### Choice of biaxial strain in the (001) plane for a target density in LuYTa2O8 (C2)

This entry determines, by PBE calculations in VASP 6.6.1, the biaxial strain in the (001) plane at which LuYTa2O8 (C2) attains a density of 8.46 g/cm³ within 0.02 g/cm³. For this question I am restricted to runs at -2.4, -1.2, 0, +1.2 and +2.4 %.

Beginning with 0 %, I get 8.42 g/cm³. Because stretching a crystal usually lowers its density, a value that is too low tells me which side to search. I choose -1.2 % and obtain 8.53 g/cm³. I end the search without a match. Between -1.2 % and 0 %, two neighbouring settings, the result passes 8.46 g/cm³, yet both fall outside the tolerance. Of the two, 0 % comes closest with 8.42 g/cm³. Interpolating linearly, I place the target at about -0.4 %.